### Finding the strain along [0001] under uniaxial stress that gives Ti2AlW2C3 (P3m1) the wanted transverse strain

At which strain along [0001] under uniaxial stress does the transverse strain of Ti2AlW2C3 (P3m1) reach -0.38 %, within 0.04 %? I ran r2SCAN calculations in VASP to find out. The runs are limited to the following settings: -2, -1, +1 and +2 %.

The first calculation, at -2 %, gives 0.46 %. The value so far is too high. Since a crystal that is stretched in one direction usually shrinks across it, the next run goes to -1 %, which gives 0.22 %. Still short of the target in the right direction, so I continued to +2 % and got -0.40 %. Good enough. The search ends here, after three runs in total.